This experiment determines, with PBE in Quantum ESPRESSO, the biaxial strain in the (001) plane at which Mn3Fe2Ni5 (P4/mmm) has a density within 0.01 g/cm³ of 7.82 g/cm³. Only the settings -0.75, 0, +0.75 and +1.5 % are available for the calculations.

The first run is made at -0.75 % and gives 7.88 g/cm³. The current result is too high. It is known that stretching a crystal usually lowers its density, so the search moves to 0 %, where the value is 7.84 g/cm³. Not far enough yet. The next setting, +0.75 %, lies further in the same direction and returns 7.79 g/cm³. The target of 7.82 g/cm³ falls between the results for 0 % and +0.75 %, which are neighbouring settings, and no available setting lies between them. Both results miss the tolerance. The better of the two is 0 %, with 7.84 g/cm³, and a straight-line estimate puts the target at about +0.30 %.

All calculations performed are summarised in the following table, in chronological order.

| strain (%) | density (g/cm³) |
|---|---|
| -0.75 | 7.88 |
| 0 | 7.84 |
| 0.75 | 7.79 |